This search looks for a crystal with a minimum direct gap of 2.6 eV, within 0.1 eV, among 11 crystals of space group P-3m1. Each candidate is calculated separately with vdW-DF as implemented in SIESTA. The calculations used structures previously relaxed with PBE+D3(BJ). The candidates and their known mean atomic mass are listed below.

| candidate | mean atomic mass (u) |
|---|---|
| Zr2Hf3S10 | 69.2 |
| CdB2I8 | 104.5 |
| In2SeS | 85.2 |
| MgB2I8 | 96.5 |
| CaB2I8 | 97.9 |
| ZnB2I8 | 100.2 |
| Pd3P2S8 | 49.1 |
| WMoSe4 | 99.3 |
| Al2SeS | 41.2 |
| TiSn2S6 | 53.1 |
| Ga2SeS | 62.6 |

Earlier results show that for crystals of space group P-3m1 the minimum direct gap is mostly smaller when the mean atomic mass is higher. The choice of candidates follows this trend.

The first candidate is Pd3P2S8, with a calculated minimum direct gap of 1.6 eV.

As the result lies below the target, Al2SeS is chosen next for its lower mean atomic mass of 41.2 u. It yields 2.6 eV.

Al2SeS meets the target with 2.6 eV, after two runs.